Pressure as a control on the minimum direct gap of B2PN (Cmm2)

Calculations with r2SCAN+D3(BJ) in VASP serve to locate the pressure at which B2PN (Cmm2) reaches a minimum direct gap of 1.046 eV, within 0.020 eV. Only the settings 0, 1, 2, 3 and 4 GPa were available for the runs.

The search begins at 0 GPa, with a result of 1.241 eV. Starting at the edge of the range produced a result that was too high. The search therefore continues on the one remaining side with 2 GPa, for which the calculation gives 1.035 eV. Here the target of 1.046 eV is met within the tolerance, after two runs in total. Between the runs, an interpolation places the setting for exactly 1.046 eV near 1.89 GPa.